We want the biaxial strain in the (10-10) plane that brings the mean nearest-neighbour distance of HfWN2 (P-3m1) to 2.217 Å, with a tolerance of 0.001 Å. To find it, we run calculations with PBEsol in VASP 6.6.1 at several settings. Keep in mind that results can be obtained for -0.5, 0, +0.5 and +1 % only, so those are the settings we can check.

Run one is at 0 % and yields 2.208 Å. So far the result is too low. Here it helps that stretching a crystal usually moves its atoms apart. Following that, we move to +0.5 %, which gives 2.212 Å. The last two runs define a straight line that meets the target at around +1.12 %. At +1 %, the closest setting, we get 2.216 Å. We are within the tolerance now, and the search stops.